Adjustment of the mean nearest-neighbour distance of Sb (R-3m) through the biaxial strain in the (0001) plane

For Sb (R-3m), the biaxial strain in the (0001) plane is sought at which a mean nearest-neighbour distance of 2.9156 Å is obtained, with a tolerance of 0.0020 Å. All runs were carried out with PET-OMAD-S in UPET. Runs can be carried out at -2, -1, 0, +1 and +2 % and at no other settings.

The search is started at +1 %, which yields 2.9378 Å. Because stretching a crystal usually moves its atoms apart, and the current value is too high, the search was moved to 0 %. There, 2.9266 Å was obtained. A linear estimate from the last two runs places the target at about −1.0 %. The calculation is therefore performed at −1 %, the closest available setting, and yields 2.9166 Å. The target value, 2.9156 Å, is thus reached within the tolerance, and the search was stopped.